At which biaxial strain in the (0001) plane does the mean nearest-neighbour distance of Mn2Sn (P6_3/mmc) reach 2.630 Å, within 0.003 Å? Calculations with PET-OMat-S in UPET answer the question. Calculations are available only at -2, -1, 0, +1 and +2 %.

At 0 %, the first calculation gives 2.647 Å.

The value found up to this point is too high. Stretching a crystal usually moves its atoms apart, so the search moves to -1 %, where the result is 2.632 Å. This meets the target of 2.630 Å within the tolerance, which ends the search.